Reaching a set Fermi velocity in V2CN (P4/mmm) by changing the biaxial strain in the (110) plane

Target: a Fermi velocity of 4.95 ×10⁵ m/s for V2CN (P4/mmm), with a tolerance of 0.01 ×10⁵ m/s. We vary the biaxial strain in the (110) plane and calculate each case with LDA in SIESTA. Any run has to use one of -2.4, -1.6, -0.8 and 0 %. Settings in between are not available.

Starting from 0 %, we obtain 4.77 ×10⁵ m/s. The first run used a setting at the end of the range. Its result was too low. Only settings on one side remain. The next run uses -0.8 %. It gives 4.87 ×10⁵ m/s. From the last two runs, a straight line gives about -1.44 %. Closest available is -1.6 %, which gives 4.95 ×10⁵ m/s. That is inside the tolerance. No further runs are needed.